**Strain along [111] under uniaxial stress and the uniaxial stress of Rb2AgBiBr6 (Fm-3m)**

We search for the strain along [111] under uniaxial stress that brings the uniaxial stress of Rb2AgBiBr6 (Fm-3m) to 0.214 GPa within 0.040 GPa, using PET-OMat-S in UPET. The setup permits calculations at -2, -1, +1 and +2 % and at no other settings.

We start at +1 % and obtain 0.152 GPa. The current result is too low, and more stretching needs more tensile stress. The search therefore tries +2 % next and obtains 0.329 GPa. The available settings do not include one that hits the target. Settings +1 % and +2 % are adjacent and their results enclose 0.214 GPa, but both miss the tolerance. Setting +1 % gives the closer value, 0.152 GPa. A straight line through the two results crosses the target at about +1.4 %.